### On the choice of biaxial strain in the (010) plane that gives ZnSiO3 (Imm2) a desired strain normal to the plane

Calculations with PET-OMat-S in UPET 0.3.1 are used to determine the biaxial strain in the (010) plane at which ZnSiO3 (Imm2) attains a strain normal to the plane of -1.320 %, to within 0.100 %. The search is confined to the settings -2, -1, +1 and +2 %, since these are the only ones at which a run can be made.

The search opens with a run at -1 %, which gives 0.623 %. It is known that a crystal that is stretched in a plane usually gets thinner across it. With the current value too high, this fixes the side on which the search must continue, and the run with +2 % returned -1.270 %. That is close enough to -1.320 %, so no further run is needed.